Tuning the lattice parameter a of Zr2CN (C2/m) by share of Zr replaced by Hf

This search aimed to find the share of Zr replaced by Hf that brings the lattice parameter a of Zr2CN (C2/m) to 12.062 Å, within 0.005 Å. All runs used LDA in VASP. Runs were only possible at 0, 33.3, 66.7, 83.3 and 100 %.

A first run was made at 0 % and gave 12.200 Å. After the first run at the end of the range gave too high a value, the only settings left were on one side of it. We ran 66.7 % next. The result was 12.096 Å. Following a straight line through the last two points, the target should be reached near 89 %. We used 83.3 %, the nearest available setting, and obtained 12.073 Å. Still short of the target, though moving the right way. We went on to 100 %, which gave 12.049 Å. We found no setting that hit 12.062 Å within the tolerance. The neighbouring settings 83.3 % and 100 % fell on either side of it, and the closer result came from 83.3 %, at 12.073 Å. A straight line through both results crossed the target near 91 %.